The task is to find which of 14 crystals that contain indium has a volume per atom of 10.68 Å³, give or take 0.70 Å³. Each candidate is calculated in turn with r2SCAN, using VASP.

We already know the mean atomic mass of all candidates. The table lists it.

| candidate | structure | mean atomic mass (u) |
|---|---|---|
| ScGaIn2O6 | Cm | 44.0 |
| In3Ag3PbSb | Pm | 124.6 |
| Sc3AlIn2N6 | P2/m | 39.6 |
| In4SbP3 | Amm2 | 84.2 |
| InCu4Bi | P-6m2 | 96.3 |
| Zr4AlInN2 | P-6m2 | 66.8 |
| In6Te2SeS12 | I4/m | 67.0 |
| In5Sb3P2 | Imm2 | 100.1 |
| Al2InCuO4 | P-6m2 | 37.0 |
| In6AsP5 | Cm | 76.6 |
| AlInBiP | Pmm2 | 95.4 |
| InAgSe2 | Amm2 | 95.2 |
| In3Ag2 | P-3m1 | 112.0 |
| GaInAsP | P3m1 | 72.6 |

For crystals that contain indium, earlier results suggest a useful rule: where the mean atomic mass is higher, the volume per atom is mostly larger too. This helps decide which candidate to try.

1. Starting with InCu4Bi, we find a volume per atom of 16.67 Å³.
2. To bring the value down toward the target, we take GaInAsP, with a lower mean atomic mass of 72.6 u. Its result is 24.25 Å³.
3. Contrary to what the mean atomic mass suggested, GaInAsP takes the result further from the target. The rule of thumb has its limits, and we carry on. To bring the value down toward the target, we take Sc3AlIn2N6, with a lower mean atomic mass of 39.6 u. Its result is 11.37 Å³.

This result is within the tolerance, and so this crystal is the answer to the search.